## Which pressure gives the wanted lattice parameter c for MnFeNiO4 (Imma)

This search looks for the pressure that gives MnFeNiO4 (Imma) a lattice parameter c of 8.037 Å. The tolerance is 0.005 Å. Each run uses PBEsol in VASP. Only 0, 2.5, 5 and 7.5 GPa can be used. Other settings are not available for runs.

A first calculation at 0 GPa gives 8.136 Å.
The value so far is too high. It is known that pressure usually shortens the lattice parameters. The next setting is therefore 5 GPa. It gives 8.072 Å.
The last two runs define a straight line. It meets the target near 7.7 GPa. The run is made at 7.5 GPa, the nearest setting, and gives 8.040 Å.
That is close enough to 8.037 Å. No further runs are needed.